This memo tracks a search through 8 crystals that contain magnesium for a volume per atom of 22.74 Å³, within 1.00 Å³. Each candidate is run separately with PBE in VASP.

For reference, the known values of mean atomic mass are:

\begin{tabular}{lr}
\hline
candidate & mean atomic mass (u) \\
\hline
KMg6Zn (Amm2) & 31 \\
MgB2 (I4/mmm) & 15 \\
MgSeS4 (F-43m) & 39 \\
Mg3Cd2Te3 (P-4m2) & 85 \\
Cs2Mg (P6/mmm) & 97 \\
CsSrMg6 (Amm2) & 46 \\
Mg3Si2N (P4/mmm) & 24 \\
SmMg3Al (Pm-3m) & 50 \\
\hline
\end{tabular}

Within crystals that contain magnesium, the volume per atom is mostly larger when the mean atomic mass is higher, based on earlier results. We lean on that here.

Our first run is on MgB2, which gives 10.62 Å³. We fell short, so the next pick has a higher mean atomic mass. That is KMg6Zn, with 31 u, giving 25.45 Å³. Linear estimate from the last two results: a mean atomic mass of about 28 u. Among the candidates left, Mg3Si2N is closest (24 u) and gives 14.57 Å³. No hit this time. With a target of 22.74 Å³ and the rule we searched by, the mean atomic mass we need lies between 24 u and 31 u, and none of the untried candidates falls inside it. This is after three runs. The closest value on record is KMg6Zn's, 25.45 Å³.